# Matching a set value of net spin moment per atom in a screen of films that contain carbon

The aim was to identify, among 13 films that contain carbon, a crystal whose net spin moment per atom equals 0.44 μB to within 0.02 μB. Calculations at the PBEsol level were run with the unnamed code for one candidate at a time.

The density of states near the Fermi level of each candidate is known from earlier calculations and is listed below.

```
candidate	crystal structure	film	DOS within 0.2 eV of the Fermi level (states/eV per atom)
Ti3CrCN3(010)	Cm	4.5 Å	0.538
TiCrCN(11-20)	R3m	8.9 Å	0.560
MnCoTeC(100)	Pmn2_1	7.4 Å	0.774
Ti8V4C3O3(110)	–	7 Å, V at the surface	0.751
Ta4V2C3(10-10)	–	8 Å, V at the surface	0.731
Cr2GaC(10-10)	P6_3/mmc	7.4 Å	0.868
Zr3TiW2C6(11-20)	–	9 Å, Ti at the surface	0.380
Ta2Nb3VC3(11-20)	–	9 Å, V at the surface	0.611
Ti2Ta4C3(10-10)	–	8 Å, Ti at the surface	0.778
Ti3V10Cr2C10(11-20)	–	7 Å, Cr at the surface	0.726
VWMo3C5(010)	–	14 Å, V at the surface	0.361
Zr3FeCo2B3C3(100)	–	10 Å, Fe at the surface	0.553
NbVC2(11-20)	P-6m2	5.9 Å	0.563
```

For films that contain carbon, it was found earlier that the net spin moment per atom is mostly larger where the density of states near the Fermi level is higher. This trend is used in selecting candidates.

The first candidate was Ti2Ta4C3(10-10), for which a net spin moment per atom of 0.19 μB was obtained. A result below the target was obtained, so Cr2GaC(10-10) was selected, having a higher density of states near the Fermi level of 0.868 states/eV per atom. The calculation gave 0.43 μB. This crystal meets the tolerance and is recorded as the result of the search, which required two runs.